# A target mean nearest-neighbour distance among crystals that contain ruthenium

Target: a mean nearest-neighbour distance of 2.65 Å, within 0.01 Å, among 11 crystals that contain ruthenium. Each candidate is calculated in turn using PET-OMat-S in UPET.

Listed below is the mean atomic mass of each candidate, known beforehand.

```
candidate           mean atomic mass (u)
CoNiRu2 (P4/mmm)                      80
IrRuGePb (P4mm)                      143
Ru6SiGe (R-3m)                        88
TiNiRuSi2 (I-4m2)                     53
Ni2PdRu2Si10 (R3m)                    47
Hf2CoRu3Si4 (C222)                    83
NiPtRu2 (P4/mmm)                     114
Ca2LiRuO6 (I4/m)                      28
Al4CoNi2Ru (Pmmm)                     48
Ru3Te5Se (Cm)                        113
Al4NiCu2Ru (Pmmm)                     49
```

For crystals that contain ruthenium, earlier data link a higher mean atomic mass to a larger mean nearest-neighbour distance in most cases, and this steers the selection.

1. A first calculation, for TiNiRuSi2, gives 2.42 Å.
2. Too low, so the search moves to a higher mean atomic mass and takes Ru6SiGe, with 88 u. The result is 2.49 Å.
3. The last result is too low, so a crystal with a higher mean atomic mass comes next: NiPtRu2, at 114 u. It gives 2.65 Å.

The search ends with this crystal, which meets the target after three runs.